## Reaching a target mean nearest-neighbour distance in WMoN2 (P-3m1) by adjusting the shear strain between [0001] and [1-100]

The target is a mean nearest-neighbour distance of 2.1570 Å for WMoN2 (P-3m1), with a tolerance of 0.0020 Å. Runs with PBE in CP2K are made at different values of the shear strain between [0001] and [1-100] until it is met. Runs can be carried out at 0, +1.5, +3 and +4.5 %, and at no other setting.

The search begins at +1.5 %, which yields 2.1680 Å. The value so far exceeds the target. To find the direction, a second run is made at 0 %, which gives 2.1781 Å. A straight line through the last two runs reaches the target at about +3.1 %. The nearest available setting is +3 %, which gives 2.1579 Å. With this value the target is reached within the tolerance. The search is complete.